## Which of the crystals of three elements reaches a target effective hole mass

Among 10 crystals of three elements, we look for an effective hole mass of 0.88 mₑ within 0.02 mₑ, computing each candidate with PBE in SIESTA. Before these calculations, we relax the crystal structures with PBE+D3(BJ). Earlier calculations give the minimum direct gap for every candidate, as the following table shows.

| candidate | minimum direct gap (eV) |
|---|---|
| HfPt2S6 (C2/m) | 1.052 |
| HfPtS4 (P2/m) | 0.892 |
| Sn3SeS5 (P3m1) | 1.303 |
| MgSn3O4 (Amm2) | 1.957 |
| HfSn2S6 (R-3) | 0.900 |
| Hf3Se2S4 (Cm) | 0.946 |
| Hf3SeS5 (P3m1) | 1.391 |
| WMo3S8 (P-6m2) | 1.610 |
| W3MoS8 (Imm2) | 1.586 |
| ZnSn3O4 (Amm2) | 1.934 |

Earlier results for crystals of three elements show that those with a larger minimum direct gap mostly have a larger effective hole mass. This guides the choice of the next candidate.

We start with WMo3S8. The calculation gives 0.69 mₑ. This is too low, so we take a crystal with a larger minimum direct gap next: ZnSn3O4, whose minimum direct gap is 1.934 eV. It gives 0.79 mₑ. To raise the result, we pick MgSn3O4, whose minimum direct gap is larger at 1.957 eV. The calculation gives 0.88 mₑ. The value meets the target of 0.88 mₑ within the tolerance, so this crystal is the one we want.